Which pressure gives MgCu2O4 (I4_1/a) a volume per atom of 9.62 Å³? We accept any result within 0.02 Å³. To find out, we run WC calculations in SIESTA. Only the following settings can be chosen for a run: 0, 1.5, 3 and 6 GPa.

Let us start with 6 GPa. The result is 9.29 Å³. The current value is too low. Here the physics helps, since pressure lowers the volume per atom. The next setting is therefore 1.5 GPa. It gives 9.56 Å³. A linear estimate from the last two runs points to about 0.5 GPa. We cannot use that exact value. The closest setting is 0 GPa, and it gives 9.66 Å³. The search ends without a match. The target is 9.62 Å³. It lies between the results for 0 GPa and 1.5 GPa, which are neighbouring settings. Neither result is within the tolerance. 0 GPa comes closest, with 9.66 Å³. By linear interpolation, the target would be reached at about 0.6 GPa.